We want to know at which share of Se replaced by Te the lattice parameter a of WMoSe3S (Pmn2_1) comes to 3.303 Å, allowing a deviation of 0.008 Å. Calculations with PET-OMAD-S+D3(BJ) in UPET give the answer. The set of allowed settings is limited to 0, 33.3, 66.7, 83.3 and 100 %.

As a starting point, we take 33.3 %. The result is 3.249 Å. We are below the target, but one run cannot tell us the direction. A second run at 66.7 % gives 3.305 Å. This is within the tolerance, so the search ends after two runs. For exactly 3.303 Å, interpolation between the runs gives a setting of about 65.5 %.